We ask which of 15 crystals that contain antimony has a mean nearest-neighbour distance of 2.631 Å, within 0.030 Å. We compute the mean nearest-neighbour distance for one candidate at a time with PET-MAD-S 1.6 in UPET.

We list the candidates together with their known mean atomic masses.

```
candidate      structure  mean atomic mass (u)
InSb            wurtzite                   118
Ba3Mg2Zr3Sb10       Amm2                   108
Al3In2Sb2As3          Cm                    78
Sn2Sb                 P2                   120
In8Sb3As5             Pm                   104
GaIn2Sb3           I-4m2                   111
Ga4SbAsP4            R3m                    60
Ga5Sb2As3           Imm2                    82
Al4GaSb3P2           R3m                    60
Al6InSb5As2         Imm2                    74
KSbO3                R-3                    42
Sr2LiInSb2        Pmn2_1                    90
CaSbBr              Fdd2                    81
Be2SiSnSb3As          P1                    76
AuPdSnSb            P3m1                   136
```

Earlier results for crystals that contain antimony show that a higher mean atomic mass mostly goes with a larger mean nearest-neighbour distance. This trend guides the choice of candidates.

The search begins with KSbO3. Its mean nearest-neighbour distance is 2.120 Å. The result undershoots. A higher mean atomic mass should help, so we take Sr2LiInSb2 (90 u). It returns 3.047 Å. A straight line through the last two results puts the target at a mean atomic mass of about 68 u. Among the remaining candidates, Al6InSb5As2 comes nearest, at 74 u. It gives 2.612 Å. The target, 2.631 Å, is thus met by this crystal. In total the search took three runs.